## Selecting from crystals that contain aluminium by volume per atom

Goal: a volume per atom of 11.1 Å³ (tolerance 0.4 Å³) among 14 crystals that contain aluminium. Method: revPBE in Quantum ESPRESSO, one candidate per run.

For every candidate, the mean atomic mass was known beforehand. It is listed below.

```
candidate	structure	mean atomic mass (u)
LuMn4Al8	I4/mmm	46.97
AlCu	R-3m	45.26
AlMo	R-3m	61.47
Al2GaN3	P3m1	27.62
Ca2TaAlO6	P4/mmm	38.41
ScAl2GaN4	P-42m	28.08
CdAl2O4	spinel	32.91
Zn2AlPd	F-43m	66.04
NbAlB4	Pmmm	27.19
Zr3Al	Cu3Au type	75.16
Ba2TaAlO6	P4/mmm	57.86
ZnAl2Se4	spinel	62.18
YAlO3	R-3c	32.78
TaAl	R-3m	103.97
```

Earlier results for crystals that contain aluminium link the two properties: a higher mean atomic mass mostly means a larger volume per atom. I pick the candidate accordingly.

I started with Ca2TaAlO6 and obtained 12.0 Å³. To bring the value down, I picked CdAl2O4, with a lower mean atomic mass (32.91 u), and got 11.1 Å³. This is the crystal the search was meant to find, and no further candidates need checking.